This section seeks, among 15 point defects in crystals that contain indium, a crystal whose substitution energy equals 0.563 eV to within 0.100 eV, with each candidate calculated in turn using r2SCAN+D4 as implemented in the unnamed plane-wave code.

Earlier calculations have already provided the change in volume per atom for every candidate, and these values are collected below.

```
candidate   crystal structure                                                              defect  change in volume (%)
ZnInAsSe                  R3m                                          Ga-doped, cell of 28 atoms                 1.286
AlInP2                  P-4m2                                          Ga-doped, cell of 32 atoms                -0.050
In2SeS2                I4_1md                                           P-doped, cell of 40 atoms                 0.804
Ga3InSe3S                P3m1                                          As-doped, cell of 32 atoms                -0.798
BaIn2O4                P2_1/m                                          Si-doped, cell of 28 atoms                -1.865
In2S3                    R-3c                                          Sb-doped, cell of 40 atoms                 2.034
InAgO2                   R-3m                                          Hg-doped, cell of 28 atoms                 1.213
AlGa3In2N6               P3m1                                           C-doped, cell of 36 atoms                 0.726
AlGaInP3                 P3m1  Cd-doped, +1% biaxial strain in the (0001) plane, cell of 24 atoms                 0.405
InP                 rock salt                                          Si-doped, cell of 32 atoms                -1.460
InCuSiSe4                 I-4                                          Ga-doped, cell of 35 atoms                 0.109
InN                  wurtzite                                          Na-doped, cell of 48 atoms                 0.592
CuInS2                  I-42d                                          As-doped, cell of 32 atoms                 2.264
Zn2In2S5                  R3m                                          Se-doped, cell of 36 atoms                 0.637
Ga3InSeS3                P3m1                                           I-doped, cell of 32 atoms                 1.716
```

For point defects in crystals that contain indium, earlier results indicate that a larger change in volume per atom mostly comes with a higher substitution energy. This relation is used to direct the search.

The search opens with I-doped Ga3InSeS3, for which the substitution energy comes to 1.709 eV. The result lies above the target, so the next candidate should have a smaller change in volume per atom. This is C-doped AlGa3In2N6, whose change in volume per atom is 0.726 %, and it yields 3.944 eV. With C-doped AlGa3In2N6, the result moves away from the target rather than towards it, indicating that the change in volume per atom is not the whole story. The search continues with the remaining candidates. With the value too high, the next choice is Si-doped BaIn2O4, which has a smaller change in volume per atom of -1.865 % and gives -0.098 eV. A linear estimate based on the last two results suggests a change in volume per atom of about -1.441 %. Of the remaining crystals, Si-doped InP (-1.460 %) lies nearest to this, and its result is 0.502 eV. The search therefore ends with this crystal, which matches the target of 0.563 eV after four runs.